Target: film height of 3.205 Å for PtSnTe4 (single layer), within 0.007 Å. Setting to vary: biaxial strain in its plane. Calculations with PBEsol in VASP 6.6.1. The available settings are 0, +1.2, +2.4 and +3.6 %. Nothing in between can be run.

Initial setting 0 %. Got 3.295 Å.

Too high at the first run, which sat at the edge of the settings. So we can only go one way. The next run uses +2.4 %. Result: 3.205 Å. This is within the tolerance of the target. The search ends.